We screen 16 crystals that contain sulfur for a density of 4.621 g/cm³, within 0.200 g/cm³, calculating one candidate after another with PBE in GPAW 26.7.0. For all candidates, the mean atomic mass is known beforehand:

| candidate | mean atomic mass (u) |
|---|---|
| Nb3S4 (P6_3/m) | 58 |
| MnSnS3 (R3) | 54 |
| Li2S3 (Cmc2_1) | 22 |
| MnZn4S5 (P6_3mc) | 48 |
| Ta3S2 (Aem2) | 121 |
| Mg2SeS (R3m) | 40 |
| Cs2BaHfS4 (P-3m1) | 89 |
| Cs2CoS2 (Ibam) | 78 |
| BaS2 (I4/mmm) | 67 |
| CdHg3Te2S2 (Cmm2) | 129 |
| LaYS3 (P3m1) | 65 |
| Hf2Si2SeS (P4mm) | 87 |
| Rb2GeS3 (C2/m) | 57 |
| GaInGeS4 (I-4m2) | 55 |
| MgZn3S4 (Amm2) | 44 |
| ZnHgS2 (R3m) | 83 |

For crystals that contain sulfur, earlier results show mean atomic masses and densities rising together in most cases, and the choice of candidates follows this. Mg2SeS comes first and gives 2.660 g/cm³. To raise the result, BaS2 is chosen for its higher mean atomic mass of 67 u. It gives 3.593 g/cm³. A linear estimate from the last two results gives a mean atomic mass of about 97 u. The closest remaining candidate, Cs2BaHfS4 at 89 u, yields 4.732 g/cm³. With the target of 4.621 g/cm³ met within tolerance, this crystal ends the search. In total, three runs were made.